The task is to find the biaxial strain in the (111) plane at which BaSrTi2O6 (Fm-3m) has a band gap of 1.791 eV, within 0.010 eV. The runs use PBE in GPAW 26.7.0. Runs can be made only at 0, +1, +2 and +3 %. Settings in between cannot be run.

The search begins at +3 %, with a result of 1.543 eV. The first run used a setting at one end of the range. Its result was too low. Only settings on one side remain. The next run uses +1 % and gives 1.709 eV.

Draw a straight line through the last two results. It meets the target at roughly 0.0 %. Next run: 0 %, giving 1.789 eV. The result is close enough to the target 1.791 eV. No further run is needed.